**Finding a set minimum direct gap among crystals of space group C2 that contain oxygen**

Aim: find which of 11 crystals of space group C2 that contain oxygen has a minimum direct gap of 3.956 eV, within 0.100 eV. The minimum direct gap is calculated with PBE in the unnamed plane-wave code, one candidate at a time.

Table: mean nearest-neighbour distance for each candidate, from earlier calculations.

| candidate | mean nearest-neighbour distance (Å) |
|---|---|
| YScTa2O8 | 1.96 |
| Ge3Se2O4 | 1.90 |
| Si2SnO6 | 1.67 |
| SrAg4PbO4 | 2.14 |
| Sn3Se2O4 | 2.10 |
| Zr2GeO6 | 1.85 |
| LaScSi2O7 | 1.75 |
| Sc4Se2SO3 | 2.27 |
| Ti2GeO6 | 1.78 |
| Hf2GeO6 | 1.84 |
| Hf3GeO8 | 1.87 |

Earlier data on crystals of space group C2 that contain oxygen: mean nearest-neighbour distance and minimum direct gap mostly move in opposite directions. So a larger mean nearest-neighbour distance points to a smaller minimum direct gap. This guides the selection. Sc4Se2SO3 is calculated first. The minimum direct gap is 1.214 eV. Below the target. Next candidate: YScTa2O8, with a smaller mean nearest-neighbour distance of 1.96 Å. Result: 3.958 eV. The result is within the tolerance. This crystal is the answer. The search took two runs.